Locating the biaxial strain in the (0001) plane at which MgZnSe2 (P3m1) reaches a set density

For MgZnSe2 (P3m1), we look for the biaxial strain in the (0001) plane at which the density equals 4.242 g/cm³ to within 0.008 g/cm³. Each run uses PBEsol+D3(BJ) in SIESTA 5.4.2. The available runs cover -1.6, -0.8, 0, +0.8 and +1.6 % and no other settings.

We start at +0.8 % and obtain 4.217 g/cm³. The value so far is too low. Since stretching a crystal usually lowers its density, the next run moves to -0.8 %. It gives 4.297 g/cm³.

From the last two runs, a linear estimate gives +0.30 %. At 0 %, the closest available setting, the result is 4.256 g/cm³. No setting meets the tolerance. The target of 4.242 g/cm³ lies between the results for 0 % and +0.8 %, which are neighbouring settings, but neither is close enough. The nearer one is 0 %, with 4.256 g/cm³. A straight line between the two results reaches the target at about +0.29 %.